We look for a crystal with an effective hole mass of 2.1 mₑ, within 0.1 mₑ. There are 15 crystals that contain silicon to choose from. Each candidate is calculated on its own, with r2SCAN in VASP. We did not relax the structures with the same method. The relaxation was done before, with PBEsol. We already know the minimum direct gap of every candidate from earlier calculations:

| candidate | structure | minimum direct gap (eV) |
|---|---|---|
| TiSiPb2O6 | Fm-3m | 2.072 |
| SnSiO4 | I4_1md | 3.170 |
| Si4SnC5 | I-4 | 2.495 |
| Zr2SiGeO8 | Pmmm | 2.008 |
| ZrSiGe2O8 | P3m1 | 3.983 |
| HfSi2SnO8 | Pm | 3.027 |
| Tl2HgSiTe4 | I-42m | 0.708 |
| Hf3SiO8 | C2/m | 3.374 |
| LuScSi2O7 | C2 | 5.498 |
| HfSi2GeO8 | Cmm2 | 3.375 |
| Zr2HfSiO8 | I-4 | 4.774 |
| Si3Ge3N8 | R-3m | 3.332 |
| Mg2SiGeO6 | Cc | 4.209 |
| Si3Ge3N8 | Cc | 4.013 |
| Si3GeSn2 | Imm2 | 0.359 |

For crystals that contain silicon, earlier results show that a larger minimum direct gap mostly goes with a larger effective hole mass. We use this to pick the next candidate.

The first candidate is TiSiPb2O6. The calculation gives 0.5 mₑ. The value is below the target. So the next crystal should have a larger minimum direct gap. Zr2HfSiO8 has 4.774 eV, and it gives 2.1 mₑ. So this crystal is the one we wanted. We stop.